For Ge11C (P3m1), the aim is to find the biaxial strain in the (0001) plane at which the volume per atom comes to 21.7 Å³ within 0.1 Å³. Calculations with PBEsol, carried out in GPAW, settle the matter. The search is confined to the settings -0.8, 0, +0.8 and +1.6 %, since these are the only ones at which a run can be made.

A first calculation at 0 % yields 21.2 Å³.

It is known that stretching a crystal usually gives it more volume. With the current value too low, this fixes the side on which the search must continue, and the run with +1.6 % returned 21.7 Å³. This lies within the tolerance, and the search ends here.